Tuning the volume per atom of AlGa2Sb3 (C2/m) by biaxial strain in the (001) plane

The question addressed is which biaxial strain in the (001) plane brings the volume per atom of AlGa2Sb3 (C2/m) to 23.12 Å³, within 0.06 Å³. Answers are obtained from PET-OMat-S calculations carried out in UPET 0.3.1. Within this study, a crystal can be evaluated at -2, -1, 0, +1 and +2 % only.

Starting at -1 %, one obtains 23.45 Å³.

The result up to this point is too high. Given that stretching a crystal usually gives it more volume, the setting -2 % is examined next. It gives 23.14 Å³.

With this result inside the tolerance, the search is complete after two runs.